Cu3Sn (Pmmn): solving for the biaxial strain in the (001) plane at a wanted strain normal to the plane

For Cu3Sn (Pmmn), I searched for the biaxial strain in the (001) plane that gives a strain normal to the plane of 1.536 % within 0.300 %, using r2SCAN+rVV10 in VASP 6.6.1. There are no runs outside -2.4, -1.2, +1.2 and +2.4 %, so intermediate settings cannot be checked.

I began at +1.2 % and got −1.616 %.

Current result: too low. A crystal that is stretched in a plane usually gets thinner across it, so the correction points one way, and −1.2 % is the next run. It gives 1.658 %.

That is close enough to 1.536 % to be within the tolerance, so no further runs are needed.

Interpolated between the runs, 1.536 % exactly corresponds to about −1.11 %.